The target is a density of states near the Fermi level of 0.132 states/eV per atom ± 0.004 states/eV per atom for BeGeTeC (I2_12_12_1). The required biaxial strain in the (010) plane is found from PBEsol runs in GPAW. Calculations are available only at -1.5, 0, +1.5 and +3 %.

We begin at 0 % and obtain 0.159 states/eV per atom. Since the result is too high and a single run fixes no direction, +1.5 % is tried next and gives 0.187 states/eV per atom. The last two results, joined by a straight line, meet the target near -1.4 %. At -1.5 %, the closest available setting, the value is 0.131 states/eV per atom. After three runs, the result at -1.5 %, 0.131 states/eV per atom, matches the target.